# Biaxial strain in the (11-20) plane as a route to a target density in NiAg (R-3m)

Calculations with SevenNet-l3i5 in SevenNet are used to find the biaxial strain in the (11-20) plane at which NiAg (R-3m) has a density of 9.07 g/cm³. A deviation of up to 0.02 g/cm³ is accepted. Runs can only be done at 0, +1, +2 and +3 %.

At 0 %, the first value is 9.42 g/cm³.

The current result is too high, and stretching a crystal usually lowers its density. The search therefore continues with +2 %, which gives 9.20 g/cm³.

A straight line through the last two points crosses the target at about +3.2 %. Of the available settings, +3 % is nearest. It gives 9.08 g/cm³.

This is within the tolerance. The search is complete.